Which pressure gives Ta2O5 (C2/c) a band gap of 3.327 eV, within 0.008 eV? Runs with optB86b-vdW in VASP settle it. Atomic positions and cells were first relaxed with r2SCAN. The available settings are 0, 3, 6 and 9 GPa, and no others can be run.

First run: 0 GPa, result 3.204 eV. Starting at the extreme setting left a value that is too low. Every remaining setting lies on one side. The next run uses 3 GPa and gives 3.273 eV. A straight line through the last two runs reaches the target at about 5.3 GPa. The nearest available setting is 6 GPa, which gives 3.325 eV. That result is close enough to 3.327 eV. The search stops after three runs.